For BN (P6_3/mmc), the biaxial strain in the (0001) plane required to bring the minimum direct gap to 4.78 eV, within 0.01 eV, was established by a series of HSE06@PBE calculations with GPAW. The structures used here were obtained from a preceding relaxation with rev-vdW-DF2. The available settings are restricted to -0.75, 0, +0.75 and +1.5 %.

The first calculation, performed at 0 %, yielded 4.84 eV. A second run at -0.75 % was made to determine the direction, since the first value was too high. It yielded 4.90 eV. The target is reached at about +0.75 % according to a straight line through the last two results. At +0.75 %, the closest available setting, 4.78 eV was found. The target of 4.78 eV is thus met within the tolerance, and the search was concluded after three runs.